# Maximum zone-centre phonon frequency without LO shift among crystals of space group Pc that contain oxygen

Among 8 crystals of space group Pc that contain oxygen, one with a maximum zone-centre phonon frequency without LO shift of 785.29 cm⁻¹, within 10.00 cm⁻¹, was sought. Candidates were calculated one after another with PBEsol, using VASP 6.6.1.

The mean atomic mass was already known for each candidate and is listed below.

| candidate | mean atomic mass (u) |
|---|---|
| HfTiO4 | 48.4 |
| ScTaO4 | 48.3 |
| LuTaO4 | 70.0 |
| Pt2GeCO2 | 84.5 |
| MgZnO2 | 30.4 |
| ZrGeO4 | 38.0 |
| SnSiO4 | 35.1 |
| HfWN2O2 | 70.4 |

Earlier results for crystals of space group Pc that contain oxygen showed that those with a higher mean atomic mass mostly had a higher maximum zone-centre phonon frequency without LO shift, and this guided the choice of candidates. The first candidate was HfWN2O2, whose maximum zone-centre phonon frequency without LO shift came out as 841.69 cm⁻¹. Too high. The search moved to a lower mean atomic mass and chose LuTaO4, at 70.0 u, which gave 813.95 cm⁻¹. The value lay above the target, so HfTiO4, with a lower mean atomic mass (48.4 u), followed. It gave 775.80 cm⁻¹. This crystal matched the target of 785.29 cm⁻¹, and the search was ended after three runs.